We want the share of Ti replaced by Hf that brings the volume per atom of Ti3VO8 (Cm) to 13.5 Å³, with a tolerance of 0.1 Å³. To find it, we run calculations with r2SCAN in VASP at several settings. The available settings are limited to 0, 33.3, 66.7 and 100 %.

We start at 33.3 %. The result is 12.5 Å³. The value is below the target, but a single run does not show the direction. A second run at 0 % gives 11.9 Å³.

Using a linear estimate through the last two points gives about 89 %. The nearest setting is 100 %, and there the value is 13.7 Å³. Since the target falls between the runs at 33.3 % and 100 %, the next setting is 66.7 %, in between. The result is 13.1 Å³. No setting meets the target. The neighbouring settings 66.7 % and 100 % give results on either side of 13.5 Å³, yet both miss the tolerance. Of the two, 100 % comes closest with 13.7 Å³. Drawing a straight line between them, we would expect the target at about 89 %.